Searching crystals of space group P4/mmm for a target maximum zone-centre phonon frequency without LO shift

The search covers 12 crystals of space group P4/mmm, looking for a maximum zone-centre phonon frequency without LO shift of 531.2 cm⁻¹ with a tolerance of 20.0 cm⁻¹. Each candidate is calculated separately with r2SCAN in the unnamed plane-wave code. The mean atomic mass of each candidate is already known and listed below.

```
candidate  mean atomic mass (u)
ZrSiN2                       37
Al5CuRuW                     60
Li2MgSb                      40
Ba2TiPbO6                    63
Nb3W                        116
Ta2RuW                      162
NiCu2Ag                      73
Sr2ScNbO6                    41
TiAlN2                       26
Nb5V4W                       85
Ta3GaRu2                    136
Gd4BiSbC4                   101
```

The choice is guided by earlier results for crystals of space group P4/mmm: in these, a higher mean atomic mass mostly comes with a lower maximum zone-centre phonon frequency without LO shift.

For Ta3GaRu2, the first candidate, the result is 219.8 cm⁻¹. The next candidate, NiCu2Ag, has a lower mean atomic mass of 73 u, chosen because the last result was too low. Its result is 240.1 cm⁻¹. With the result below the target, the search moves to a lower mean atomic mass and takes TiAlN2 (26 u), which gives 616.0 cm⁻¹. A linear estimate from the last two results places the target near a mean atomic mass of 37 u. The closest remaining candidate is ZrSiN2 (37 u), which yields 522.2 cm⁻¹. This is the crystal sought, and the search ends.